For Sc4GaInN6 (C2/m), a density of 5.67 g/cm³ is targeted, with a tolerance of 0.01 g/cm³. The biaxial strain in the (001) plane is varied, and each setting is calculated with PBE in VASP. Runs could be carried out at -4.5, -3, -1.5 and 0 % and at no other setting.

At 0 %, the result is 5.39 g/cm³. The last result was too low. The correction follows from the fact that stretching a crystal usually lowers its density. The next run was made at -1.5 %. This gave 5.48 g/cm³. Following a straight line through the two latest results, the target should lie near -4.7 %. The run is made at -4.5 % and yields 5.66 g/cm³. The result meets the target of 5.67 g/cm³ within the tolerance. No further run is needed, and the search ends after three runs.

The table that follows records each run in the sequence in which it was performed.

```
strain (%),density (g/cm³)
0,5.39
-1.5,5.48
-4.5,5.66
```